For CrSiTe3 (single layer), a mean nearest-neighbour distance of 2.549 Å is wanted, with a tolerance of 0.001 Å. The biaxial strain in its plane is changed from run to run, and the mean nearest-neighbour distance is calculated each time with PET-OMat-S in UPET. The choice of settings is limited, since a run can be set up only at 0, +1, +2 and +3 %.

To begin with, a calculation is made at +3 %. It gives 2.565 Å. The result obtained so far is too high. This can be corrected by using the fact that stretching a crystal usually moves its atoms apart. On that basis +2 % is chosen, giving 2.557 Å.

If a straight line is drawn through the last two results, the target is reached at about +1.0 %. The run is made at the nearest available setting, +1 %, and gives 2.549 Å. The required accuracy has been reached, and the search is finished with three runs.